**Locating the biaxial strain in the (010) plane at which K4BrCl3 (Pmmm) attains a target mean nearest-neighbour distance**

At which biaxial strain in the (010) plane does K4BrCl3 (Pmmm) attain a mean nearest-neighbour distance of 3.15 Å (tolerance 0.01 Å)? This is addressed with LDA calculations performed in VASP 6.6.1. Calculations are available only at the following settings: -2.4, -1.2, 0, +1.2 and +2.4 %.

Starting at +1.2 %, the calculation returns 3.18 Å.

The current value is too high. Since stretching a crystal usually moves its atoms apart, the next run uses -1.2 % and gives 3.13 Å.

A straight line through the last two runs reaches the target at about -0.2 %. The nearest available setting, 0 %, gives 3.16 Å.

This meets the target of 3.15 Å within tolerance, and the search stops.